Which of 9 crystals of four elements has a lattice thermal conductivity at 300 K of 3.39 W/(m K), within 0.50 W/(m K)? We calculate the lattice thermal conductivity at 300 K one candidate at a time with PBEsol in the unnamed plane-wave code. We start from the Debye temperature of each candidate, known from earlier calculations:

| candidate | elastic Debye temperature (K) |
|---|---|
| Mg2GaIn3O8 (R-3m) | 478.29 |
| Mg2Zn2TeS3 (P3m1) | 275.19 |
| SiSn2PbO8 (Cmmm) | 519.89 |
| Al3GaInAs5 (R3m) | 331.08 |
| CuGeAsSe (R3m) | 268.80 |
| Zn2Cd2TeS3 (P3m1) | 229.88 |
| Ga3InSb2As2 (P3m1) | 260.08 |
| ZnCd4Te3Se2 (R3m) | 178.02 |
| Mg2Zn3SeS4 (I-4m2) | 314.96 |

For crystals of four elements, earlier results show that the lattice thermal conductivity at 300 K is mostly higher where the Debye temperature is higher. We let this guide the search. We start with SiSn2PbO8. Its lattice thermal conductivity at 300 K comes out as 11.98 W/(m K). The last value is too high. A lower Debye temperature points to Al3GaInAs5, at 331.08 K, which gives 18.71 W/(m K). With Al3GaInAs5, the value moved the wrong way despite the guide, which shows that the Debye temperature does not decide everything. We carry on. As the value is above the target, ZnCd4Te3Se2 is tried next, having a lower Debye temperature (178.02 K). It yields 3.57 W/(m K). The value is within the tolerance, so the search ends with this crystal after three runs.